## Solving for the strain along a shortest lattice vector under uniaxial stress at which ReMoSe4 (single layer) reaches a target density of states near the Fermi level

We seek the strain along a shortest lattice vector under uniaxial stress at which ReMoSe4 (single layer) has a density of states near the Fermi level of 0.529 states/eV per atom, within 0.006 states/eV per atom. The calculations use optB88-vdW in VASP. Before these calculations, the structures had been relaxed with PBE. Only the following settings can be computed: 0, +0.75, +1.5 and +2.25 %.

A run at +2.25 % comes first. It returns 0.573 states/eV per atom. An extreme setting was tried first. The value there is too high. Only one direction is left open. Setting +1.5 % is run next. It yields 0.540 states/eV per atom. The last step went the right way but not far enough. So the next run is at +0.75 %, further on. It gives 0.508 states/eV per atom. The search ends without a match. Neighbouring settings +0.75 % and +1.5 % bracket the target 0.529 states/eV per atom. Both results lie outside the tolerance. Setting +1.5 % comes closest, with 0.540 states/eV per atom. Interpolating between the two gives about +1.24 %.